The task was to determine at which share of Ru replaced by Ir RuSe2 (Pa-3) has a lattice parameter a of 5.9440 Å to within 0.0040 Å. I answered it with LDA runs in SIESTA. The available settings are limited to 0, 25, 50, 75 and 100 %, and I have no runs at any other value.

I started at 50 % and obtained 5.9669 Å.

With the value too high and only one run done, I chose 25 % as a probe. It gave 5.9451 Å. The result lies within the tolerance of the target, so no further runs are needed.